For Ru (hcp), I want the biaxial strain in the (0001) plane that puts the product of resistivity and mean free path at 4.40 ×10⁻¹⁶ Ω m², within 0.01 ×10⁻¹⁶ Ω m². The runs use PBE in VASP. My calculations cover -3, -2, -1 and 0 % and nothing else.

The run at 0 % comes first and gives 4.67 ×10⁻¹⁶ Ω m². At the extreme setting used first, the computed value is too high. The remaining settings lie on a single side, and −1 % is taken next. It gives 4.57 ×10⁻¹⁶ Ω m². The last two runs, joined by a straight line, point to about −2.7 %. I take −3 % as the nearest setting and obtain 4.40 ×10⁻¹⁶ Ω m². It meets the target of 4.40 ×10⁻¹⁶ Ω m² within the tolerance, so I made no further runs.